Which of 15 mercury-doped crystals has a substitution energy of 11.913 eV, within 0.200 eV? To find out, we calculate the substitution energy with MACE-MPA-0 in MACE 0.3.16, one candidate at a time. We begin with what earlier calculations tell us: the distance to the site's neighbours of every candidate, shown in the table below.

```
candidate  crystal structure                             defect  mean distance to neighbours (Å)
In2Si2O7                C2/m         Hg-doped, cell of 33 atoms                            2.399
YZn                CsCl type         Hg-doped, cell of 32 atoms                            3.169
Ti3Ir                  Pm-3n         Hg-doped, cell of 32 atoms                            2.838
BeAuSb                P6_3mc         Hg-doped, cell of 24 atoms                            2.753
Sc3GaN4                 R-3m         Hg-doped, cell of 32 atoms                            2.318
La2AlGaO6                R-3         Hg-doped, cell of 40 atoms                            2.254
BN               zinc blende         Hg-doped, cell of 54 atoms                            1.921
CsCdF3      cubic perovskite         Hg-doped, cell of 35 atoms                            2.342
GaAs             zinc blende         Hg-doped, cell of 32 atoms                            2.623
MgZnCd4S6               P3m1         Hg-doped, cell of 48 atoms                            2.578
GaPt                   P2_13         Hg-doped, cell of 32 atoms                            2.817
Ga2InN3                 P3m1         Hg-doped, cell of 24 atoms                            2.242
Sc2GeTe4                   –  Hg-doped, sheet, cell of 28 atoms                            3.391
GaInP2                   R3m         Hg-doped, cell of 32 atoms                            2.540
NaLiNb2O6                 R3         Hg-doped, cell of 40 atoms                            2.441
```

Earlier results for mercury-doped crystals show that those with a larger distance to the site's neighbours mostly have a lower substitution energy. We used this to guide our choice of candidates.

First we calculate Hg-doped La2AlGaO6, which gives 5.879 eV. We need to bring the value up, so the next crystal should have a smaller distance to the site's neighbours. We pick Hg-doped BN (1.921 Å) and get 11.840 eV. So this is the crystal that was sought, and the search ends at this point.